Which of 9 crystals of three elements has a density of 3.9 g/cm³, within 0.2 g/cm³? The density is calculated with PBEsol in VASP 6.6.1, one candidate at a time.

The mean atomic mass of each candidate is already known and is listed below.

```
candidate          mean atomic mass (u)
Zn2CO4 (spinel)                   29.54
MgTiF4 (P4/mmm)                   24.69
KLaSe2 (I4_1/amd)                 83.99
LiBiSe2 (P4/nmm)                  93.47
SrGe2Se3 (P6/mmm)                 78.30
SnPb3Se4 (Pm-3m)                 132.02
TiTaTe4 (P-3m1)                  123.20
GeSb4Te4 (P-3m1)                 118.90
GeCN2 (R-3m)                      28.16
```

The search is guided by earlier results for crystals of three elements, in which those with a higher mean atomic mass mostly also have a higher density.

KLaSe2 is calculated first. Its density is 4.6 g/cm³. With the value too high, a candidate with a lower mean atomic mass follows. SrGe2Se3, whose mean atomic mass is 78.30 u, gives 5.2 g/cm³. The result for SrGe2Se3 moved away from the target, against the rule of thumb, so the mean atomic mass is not all that counts. The search continues. With the value too high, a candidate with a lower mean atomic mass follows. Zn2CO4, whose mean atomic mass is 29.54 u, gives 5.9 g/cm³. For Zn2CO4, the value moved away from the target. The mean atomic mass is evidently not the only factor, and the search continues. With the value too high, a candidate with a lower mean atomic mass follows. MgTiF4, whose mean atomic mass is 24.69 u, gives 3.9 g/cm³. The search ends here, as this crystal is the one that was looked for.